### Point defects in crystals that contain caesium: identification of a crystal with a specified defect formation energy

One candidate at a time, PBEsol calculations in the unnamed plane-wave code are used to find which of 11 point defects in crystals that contain caesium reaches a defect formation energy of 1.315 eV, to within 0.100 eV.

Values of maximum shift of a host atom for the candidates are known from earlier calculations and are given in the following table.

| candidate | crystal structure | defect | max. shift of a host atom (Å) |
|---|---|---|---|
| CsAgF3 | I4/mcm | Cs vacancy, cell of 29 atoms | 0.110 |
| CsMnSb | P4/nmm | Sb vacancy, cell of 23 atoms | 0.329 |
| CsCuC2 | P4_2/mmc | Cu vacancy, cell of 31 atoms | 0.114 |
| CsGeBr3 | R3m | Br vacancy, cell of 34 atoms | 0.245 |
| CsMn2P2 | I4/mmm | P vacancy, cell of 24 atoms | 0.061 |
| CsKAg4IBrCl4 | Pm | O interstitial, cell of 25 atoms | 0.747 |
| Cs2HgGeCl6 | Amm2 | Cu interstitial, cell of 31 atoms | 0.419 |
| CsCd4As3 | R-3m | Cs vacancy, cell of 31 atoms | 0.044 |
| Cs3Rb3IBr2Cl3 | Cmm2 | Cs vacancy (next to 2 Br, 4 Cl, 4 Cs, 2 I and 2 Rb), cell of 35 atoms | 0.557 |
| Cs3NbO8 | I-42m | Cs vacancy (8-fold site), cell of 47 atoms | 0.165 |
| Cs2PtI6 | Fm-3m | Cs vacancy, cell of 35 atoms | 0.020 |

In earlier results for point defects in crystals that contain caesium, the defect formation energy is mostly lower where the maximum shift of a host atom is larger. This was taken as a guide for the search among point defects in crystals that contain caesium.

First run, the Cs vacancy in CsAgF3: defect formation energy 4.934 eV. This is too high, so a crystal with a larger maximum shift of a host atom is taken next: the O interstitial in CsKAg4IBrCl4, with 0.747 Å. It gives 0.811 eV. A straight line through the last two results puts the target at a maximum shift of a host atom of about 0.669 Å. Of those left, the Cs vacancy in Cs3Rb3IBr2Cl3 comes nearest (0.557 Å) and gives 3.978 eV. No untried candidate lies between 0.557 Å and 0.747 Å in maximum shift of a host atom, which is the range indicated for the wanted crystal by the results and the search rule. The search was therefore stopped after three runs. Closest value recorded: 0.811 eV, for the O interstitial in CsKAg4IBrCl4.